Finding the biaxial strain in the (0001) plane that gives CuH (wurtzite) the wanted density

To find out at which biaxial strain in the (0001) plane the density of CuH (wurtzite) equals 7.04 g/cm³ within 0.01 g/cm³, a series of LDA runs was made in VASP 6.6.1. We only have calculations at -2.4, -1.2, 0, +1.2 and +2.4 %, so those are the settings to choose from.

Starting at 0 %, we get 7.16 g/cm³.

The value so far is too high. Since stretching a crystal usually lowers its density, the next setting to try is +2.4 %, which gives 7.04 g/cm³.

The run at +2.4 % gives 7.04 g/cm³, close enough to 7.04 g/cm³. That took two runs in total.